The lattice parameter c of Hf2TiMoN4 (P4mm) is to be brought to 8.70 Å, within 0.01 Å, by adjusting the pressure. All runs use PET-OMAD-S in UPET. Calculations are available only at the following settings: 0, 3, 6 and 9 GPa.

The run at 3 GPa returns 8.74 Å. At this stage the result is too high. It is known that pressure usually shortens the lattice parameters. The search therefore moves to 6 GPa, where the value is 8.70 Å. The target is thereby reached within the tolerance, which ends the search after a total of two runs.